## Finding the right biaxial strain in the (001) plane for a target density of Ta3NbO10 (Amm2)

We want to find the biaxial strain in the (001) plane at which Ta3NbO10 (Amm2) has a density of 5.632 g/cm³, to within 0.010 g/cm³. The calculations use PBEsol in VASP 6.6.1. Calculations can be done at -3.6, -2.4, -1.2 and 0 % and at no other settings.

At 0 %, the first result is 5.460 g/cm³. The current value is too low. From physics, stretching a crystal usually lowers its density, so the search moves on to -2.4 %. The result is 5.635 g/cm³. This is within the tolerance, and no further runs are needed. Interpolated between the runs, the setting for exactly 5.632 g/cm³ comes out near -2.36 %.